# Tuning the volume per atom of NaAlSi (P4/nmm) by biaxial strain in the (001) plane

At which biaxial strain in the (001) plane does the volume per atom of NaAlSi (P4/nmm) reach 20.39 Å³, within 0.03 Å³? We answer this with LDA calculations in SIESTA 5.4.2. The calculations can be set up for the following settings and no others: 0, +0.75, +1.5 and +2.25 %.

We start at 0 % and obtain 19.77 Å³. So far the result is too low. We know that stretching a crystal usually gives it more volume. This points to +0.75 % as the next setting, which gives 19.98 Å³. The last two runs define a line that meets the target near +2.21 %. Running at +2.25 %, the nearest setting, gives 20.39 Å³. The value is close enough to the target, so the search ends after three runs.

The table gives each of these runs in the order in which they were carried out.

| strain (%) | volume per atom (Å³) |
|---|---|
| 0 | 19.77 |
| 0.75 | 19.98 |
| 2.25 | 20.39 |